Finding the strain along [0001] under uniaxial stress that gives MoSe2 (R3m) a target effective hole mass

Target: an effective hole mass of 1.05 mₑ for MoSe2 (R3m), to within 0.01 mₑ, by varying the strain along [0001] under uniaxial stress. Calculations were done with LDA in GPAW 26.7.0. The geometries used here come from an earlier relaxation with HSE06+D3. Calculations can only be run at the following settings: -2, -1, 0, +1 and +2 %.

At 0 % the result is 1.02 mₑ. The value is below the target. With only one point the direction is unclear, so a second run at +1 % was made, giving 1.05 mₑ. That is within the tolerance of the target, so the search stops here.